In this part we want to find the pressure at which the Fermi velocity of Cd (hcp) reaches 14.696 ×10⁵ m/s, within 0.040 ×10⁵ m/s. To answer this we ran calculations with LDA in CP2K. Only the settings 0, 2, 4 and 6 GPa were possible for the runs.

The run at 0 GPa comes out at 13.814 ×10⁵ m/s. The value from the first run, at the extreme setting, was too low. With only one direction left to go, we moved on to 2 GPa. This run gave 14.130 ×10⁵ m/s. A linear estimate based on the last two runs gives about 5.6 GPa. We ran 6 GPa, as close to that as possible, and obtained 14.692 ×10⁵ m/s. We stopped here, since this result is within the tolerance. In total the search took three runs.